The search looked for a band gap of 1.928 eV, within 0.100 eV, among 11 films that contain gallium. Each candidate was calculated in turn in the unnamed code at the r2SCAN level.

Earlier calculations had given the mean nearest-neighbour distance for each candidate, listed in the table below.

| candidate | crystal structure | film | mean nearest-neighbour distance (Å) |
|---|---|---|---|
| AgGaS2(110) | I-42d | 10.0 Å | 2.307 |
| GaP(10-10) | wurtzite | 13.3 Å | 2.323 |
| LuGaO3(11-20) | R3c | 5.4 Å | 1.945 |
| La2GaIn(110) | P4/mmm | 5.4 Å | 3.296 |
| GaIn4P5(11-20) | R3m | 4.1 Å | 2.428 |
| AlGaSbP(11-20) | R3m | 4.2 Å | 2.375 |
| Al3GaIn2N6(10-10) | – | 9 Å, In at the surface | 1.928 |
| GaIn4As5(100) | Imm2 | 8.6 Å | 2.554 |
| GaBiTeO6(11-20) | P312 | 10.4 Å | 1.936 |
| ThGaSi(100) | I-4m2 | 8.3 Å | 2.643 |
| AlGaIn2P4(010) | Cm | 10.0 Å | 2.396 |

Earlier results for films that contain gallium showed that those with a larger mean nearest-neighbour distance mostly had a smaller band gap, and this guided the choice of candidates.

GaIn4As5(100) was calculated first. Its band gap was 1.237 eV. The result was too low, so a crystal with a smaller mean nearest-neighbour distance was taken next: AgGaS2(110), whose mean nearest-neighbour distance is 2.307 Å. It gave 2.108 eV. A linear estimate from the last two results placed the target near a mean nearest-neighbour distance of 2.358 Å. The closest candidate left was AlGaSbP(11-20), with 2.375 Å, which gave 1.995 eV. This was the crystal sought, and the search ended after three runs.